### Screening crystals that contain sulfur for a chosen value of the mean nearest-neighbour distance

We have 12 crystals that contain sulfur and want one with a mean nearest-neighbour distance of 2.37 Å, give or take 0.01 Å. The mean nearest-neighbour distance is obtained from PBE calculations in SIESTA, for one candidate after another.

For each candidate the mean atomic mass is known in advance, as shown in the following table.

```
candidate,structure,mean atomic mass (u)
VMoS5,I4mm,44
Mg3HgSe2S2,Cm,62
Cd3HgSeS3,P3m1,89
Cd4HgS5,I-4m2,81
RbOs2S6,Fd-3m,73
La2ZnNiS6,R-3,59
NaSr2OsS6,Fm-3m,58
ZnCd2Se2S,I-4m2,80
FeCo8S8,Fm-3m,46
Zn4SeS3,P-43m,55
Sc4SeS2O3,C2,37
PtTeS,P3m1,118
```

We choose with a rule drawn from earlier results for crystals that contain sulfur: a higher mean atomic mass mostly means a larger mean nearest-neighbour distance.

1. We start with NaSr2OsS6, whose mean nearest-neighbour distance comes out as 2.58 Å.
2. The value exceeds the target, so we turn to a crystal with a lower mean atomic mass. For Sc4SeS2O3, at 37 u, the result is 2.25 Å.
3. Too low. The next candidate, Zn4SeS3, has a higher mean atomic mass (55 u) and gives 2.37 Å.

The search is therefore over: this crystal meets the requirement.